**Finding the pressure that gives Si3GeC2 (P3m1) a target lattice parameter c**

For Si3GeC2 (P3m1), I searched for the pressure that brings the lattice parameter c to 20.1591 Å ± 0.0200 Å. All runs used LDA in CP2K. My runs are restricted to a fixed set of settings, namely 0, 1.5, 3 and 4.5 GPa.

Starting point: 1.5 GPa, result 20.3071 Å. The value so far is too high. Since pressure usually shortens the lattice parameters, I moved to 3 GPa, which gave 20.1598 Å. The result lies within the tolerance of the target, so no further runs are needed.